Which of 17 crystals of 5 elements has a band gap of 1.525 eV, to within 0.100 eV? The band gap is calculated with HSE06@PBE in GPAW, one candidate at a time. All geometries were taken from earlier relaxations with PBEsol.

The known mean atomic masses of the candidates are these.

```
candidate       structure  mean atomic mass (u)
K2Ag4IBrCl4            Pm                    72
SrZr2Nb2Pb2O12       R-3m                    56
Cs2AgBiI4Br2       I4/mmm                   125
Na4Ag4Te2SeS         I4mm                    74
Ga5InSbAs2P3           Pm                    69
SrCa2Ga3Ge3H3          R3                    50
NaY3TeSeS3            P-6                    66
MgZnCd2TeS3            P1                    67
Li16TaNbP8O            R3                    24
Na2Ga2SiGe3O12         P1                    31
Mg5HgTe3Se2S           Cm                    75
SrLi2TaNbO7        P4/nmm                    41
Li4Cd2SiGeO8           Pm                    30
Mg4HfSi2SnN8           P1                    35
MgZnCd2Te3S            P1                    91
Na4Zn4SiSe2C         I4mm                    46
ZrHfW2N4O4             Cm                    63
```

We are guided by earlier results for crystals of 5 elements: within this group, a higher mean atomic mass mostly goes with a smaller band gap.

The search opens with Li4Cd2SiGeO8, which gives 4.314 eV. That is too high, so we turn to a crystal with a higher mean atomic mass: Mg5HgTe3Se2S, whose mean atomic mass is 75 u. It gives 2.184 eV. From a linear estimate, a mean atomic mass of about 89 u should hit the target. Of the remaining crystals, MgZnCd2Te3S is closest at 91 u, and its result is 1.929 eV. A linear estimate from the last two results points to a mean atomic mass of roughly 116 u. Among those not yet tried, Cs2AgBiI4Br2 lies nearest with 125 u, and we obtain 1.468 eV. That matches the target of 1.525 eV, so this crystal is the one sought.